Which pressure gives AuBiCl4 (Cmmm) the mean nearest-neighbour distance we want?

The task is to find the pressure at which AuBiCl4 (Cmmm) has a mean nearest-neighbour distance of 2.658 Å, within 0.005 Å, using PBE+D3(BJ) calculations in Quantum ESPRESSO. Runs are possible at 0, 1.5, 3 and 6 GPa, and at no other settings.

To begin with, a calculation at 0 GPa yields 2.681 Å. The result so far is too high, and physics points the way: pressure usually brings the atoms closer together. Moving accordingly to 1.5 GPa gives 2.669 Å. Drawing a straight line through the last two results points to roughly 2.9 GPa. The closest setting on offer, 3 GPa, yields 2.645 Å. The search ends without a match. The settings 1.5 GPa and 3 GPa are neighbours, and the target of 2.658 Å lies between their results, yet neither comes within the tolerance. The closer of the two is 1.5 GPa, with 2.669 Å, and a straight line between the two results reaches the target at about 2.2 GPa.